### Which of the crystals of space group P3m1 has the wanted elastic constant C13

Among 10 crystals of space group P3m1, I looked for one with an elastic constant C13 of 35.5 GPa, within 6.0 GPa. I calculated the elastic constant C13 with MACE-MPA-0 in MACE, one candidate at a time.

For reference, this table shows the volume per atom of each candidate from earlier calculations.

| candidate | volume per atom (Å³) |
|---|---|
| Zn8TeSe3S4 | 22.6 |
| TiTa2VC2 | 13.0 |
| GdScO3 | 13.0 |
| TaMo7N8 | 10.1 |
| Ti2WMoC2 | 12.4 |
| In3SbP2 | 29.6 |
| GaIn3As2N2 | 20.8 |
| GaCuSO | 15.5 |
| Si3PbC4 | 12.4 |
| Ti2NbCN2 | 10.2 |

For crystals of space group P3m1, the earlier data suggest a pattern: the volume per atom and the elastic constant C13 mostly move in opposite directions. So when I needed a lower elastic constant C13, I looked at candidates with a larger volume per atom.

The search began with GdScO3, which gave an elastic constant C13 of 92.6 GPa. The value lies above the target, so I went on to GaCuSO, whose volume per atom is larger (15.5 Å³). It gave 51.5 GPa. That is too high, so I moved to a crystal with a larger volume per atom: GaIn3As2N2, at 20.8 Å³. It gave 49.0 GPa. Since the result was too high, the next candidate needed a larger volume per atom. I chose Zn8TeSe3S4, with 22.6 Å³, and got 33.8 GPa. Zn8TeSe3S4 gives 33.8 GPa, close enough to 35.5 GPa. In total I needed four runs.